Calculations with PET-MAD-S 1.6 in UPET were used to find the pressure at which MoB (I4_1/amd) has a lattice parameter c of 16.77 Å, within 0.01 Å. Runs can only be carried out at the following settings: 0, 2, 4 and 6 GPa.

First, a run at 2 GPa was made, giving 16.87 Å.

It is known that pressure usually shortens the lattice parameters. With the current value too high, the search was therefore moved to 6 GPa, where 16.78 Å was found. This lies within the tolerance, and the search was stopped after two runs.